Which of 12 films that contain zinc reaches a band gap of 2.31 eV, within 0.10 eV? r2SCAN calculations in the unnamed plane-wave code test one candidate at a time. The table lists the mean nearest-neighbour distance of each candidate, as known from earlier calculations.

```
candidate           crystal structure    film  mean nearest-neighbour distance (Å)
ZnCd2Hg3Te3S3(010)                 Cm   6.5 Å                               2.5201
Th3LaZn2(110)                    Fmm2   4.8 Å                               2.9323
ZnHgSe2(100)                   Pna2_1   3.6 Å                               2.4361
Zn2AuPd(110)                  Heusler   6.6 Å                               2.6336
Mg2ZnSe2S(100)                 Cmc2_1  18.5 Å                               2.4262
Zn3Hg2S5(11-20)                   R3m   3.9 Å                               2.3024
ZnHg2TeS2(100)                   Imm2   4.3 Å                               2.3894
ZnSiO3(11-20)                     R-3   4.8 Å                               1.7581
Zn2BeSe2S(11-20)                 P3m1   7.6 Å                               2.2416
Mg4Zn3O7(001)                    C2/m  13.4 Å                               2.0441
ZnP2(010)                      Pna2_1  10.2 Å                               2.2265
ZnSnAsP(010)                       Cc   8.1 Å                               2.4139
```

The choice is guided by earlier results for films that contain zinc: a larger mean nearest-neighbour distance has mostly come with a smaller band gap.

The search starts with ZnHgSe2(100), which gives 1.74 eV. Since the result falls short of the target, the next candidate is chosen with a smaller mean nearest-neighbour distance. This is Zn2BeSe2S(11-20), with a mean nearest-neighbour distance of 2.2416 Å, and its calculation yields 3.04 eV. The linear estimate from the last two results is a mean nearest-neighbour distance of about 2.3508 Å. The closest remaining candidate is ZnHg2TeS2(100), at 2.3894 Å: 1.93 eV. A straight line through the two latest results reaches the target at a mean nearest-neighbour distance of about 2.3388 Å. Next is Zn3Hg2S5(11-20), the closest left at 2.3024 Å, giving 2.30 eV. With this result the search has found its crystal, after four runs.